## Crystals of space group Cmm2 selected by their band gap

One by one, 10 crystals of space group Cmm2 are calculated with PBE in GPAW 26.7.0, with the goal of finding a band gap of 1.43 eV within 0.10 eV. Structural relaxation had been carried out beforehand with r2SCAN, and these structures were used without change.

For every candidate, the mean atomic mass is known in advance and is given in the following table.

| candidate | mean atomic mass (u) |
|---|---|
| Mg3Zn2BeCd2S8 | 43.37 |
| Be3CdTe2S2 | 57.35 |
| MgZn2CdTe2Se2 | 85.08 |
| Zn3CdTe2S2 | 78.48 |
| Zn2BeCdTe2Se2 | 83.17 |
| Zn2CdHgTe2Se2 | 107.11 |
| CdPb3Te2S2 | 131.67 |
| Mg3Be3Cd2S8 | 36.33 |
| Hf2SiGeO8 | 48.81 |
| TiTaNbMo3 | 101.60 |

Earlier results give a useful pointer here: among crystals of space group Cmm2, those with a higher mean atomic mass tend, in most cases, to have a smaller band gap. The search starts with CdPb3Te2S2, whose band gap is found to be 0.00 eV. As the value is too low, the next candidate should have a lower mean atomic mass. For MgZn2CdTe2Se2, with 85.08 u, the calculation gives 0.95 eV. The last two results, joined by a straight line, point to a mean atomic mass of about 61.54 u. We take Be3CdTe2S2, whose mean atomic mass of 57.35 u is closest, and obtain 1.24 eV. A linear estimate from the last two results suggests a mean atomic mass near 39.18 u. The closest remaining candidate is Mg3Be3Cd2S8, with 36.33 u, which yields 2.88 eV. Fitting a straight line to the last two results places the target at a mean atomic mass of about 54.91 u. Among those left, Hf2SiGeO8 with 48.81 u comes closest, and the calculation returns 2.86 eV. Taken together, the results so far and the rule that guided the search place the wanted crystal at a mean atomic mass between 48.81 u and 57.35 u. None of the untried candidates falls in that range, so the search ends here without a match. The closest result came from Be3CdTe2S2, with 1.24 eV.